# Matching a wanted mean nearest-neighbour distance across crystals of three elements

Which of 9 crystals of three elements has a mean nearest-neighbour distance of 2.543 Å, within 0.020 Å? We calculate the mean nearest-neighbour distance for one candidate at a time, with AM05 in VASP 6.6.1.

The mean atomic mass needs no new calculation. The table shows it for each candidate.

```json
[
  {"candidate": "SnPb3Te4 (C2/m)", "mean atomic mass (u)": 156},
  {"candidate": "Ge3SnTe4 (Cm)", "mean atomic mass (u)": 106},
  {"candidate": "Ga3In2P5 (R3m)", "mean atomic mass (u)": 59},
  {"candidate": "Nb2AlC (R-3m)", "mean atomic mass (u)": 56},
  {"candidate": "KNi2Se2 (I4/mmm)", "mean atomic mass (u)": 63},
  {"candidate": "CaPbP (P-6m2)", "mean atomic mass (u)": 93},
  {"candidate": "Sc2AlC2 (I4/mmm)", "mean atomic mass (u)": 28},
  {"candidate": "SnPb3S4 (C2/m)", "mean atomic mass (u)": 109},
  {"candidate": "ZrRuAs (P-62m)", "mean atomic mass (u)": 89}
]
```

For crystals of three elements, earlier results link the two properties: when the mean atomic mass is higher, the mean nearest-neighbour distance is mostly larger. We choose candidates with this in mind. Candidate one is Ge3SnTe4. The calculation gives 2.865 Å. The result lies above the target. The next candidate needs a lower mean atomic mass. We take KNi2Se2 (63 u) and get 2.547 Å. This is within the tolerance of the target, and the search stops after two runs.